The biaxial strain in the (111) plane at which the volume per atom of Sr2ZrTiO6 (Fm-3m) reaches 13.41 Å³, within 0.03 Å³, was sought by calculations at the r2SCAN level with VASP. Runs are available at -2, -1, 0, +1 and +2 % only.

Initially, 0 % was used, and 13.08 Å³ was obtained. So far the result is too low. It is known that stretching a crystal usually gives it more volume. Accordingly, +1 % is chosen as the next setting, and 13.25 Å³ is obtained.

A linear estimate from the two most recent runs gives about +1.9 %. Since +2 % is the nearest available setting, it was used. The result was 13.42 Å³. The tolerance is met, and the search is concluded with three runs in total.

All runs described above are listed in the table below in the order in which they were performed.

```
strain (%)  volume per atom (Å³)
0                          13.08
1                          13.25
2                          13.42
```